This section finds, by PBE calculations in GPAW, the share of Br replaced by Cl at which the mean nearest-neighbour distance of Sc2PBr3 (P4/mmm) comes within 0.007 Å of 2.540 Å. Calculations are available only at 0, 33.3, 66.7 and 100 %.

Run 1: 33.3 %, result 2.617 Å.
Too high, and with a single point the direction is undetermined. A second run at 0 % yields 2.668 Å.
Wrong direction. Reversing to 100 % yields 2.538 Å.
This is within the tolerance of the target, and the search ends.
Exactly 2.540 Å corresponds, by interpolation between the runs, to about 98.3 %.